The target is a density of 9.13 g/cm³ for AlCoAg2 (P4/mmm), with a tolerance of 0.02 g/cm³. The setting to be varied is the pressure. All runs use PBEsol in VASP. Calculations are available only at the following settings: 0, 2, 4 and 6 GPa.

A first calculation at 0 GPa yields 8.80 g/cm³. So far the result is too low. It is known that pressure raises the density. The search therefore moves to 4 GPa. The value there is 9.03 g/cm³. Drawing a straight line through the last two points, we expect the target near 5.7 GPa. The run at 6 GPa, the nearest setting, gives 9.13 g/cm³. The result is close enough to 9.13 g/cm³. The search is complete after three runs.

The following table summarises the runs. The order is that in which they were carried out.

```
pressure (GPa)	density (g/cm³)
0	8.80
4	9.03
6	9.13
```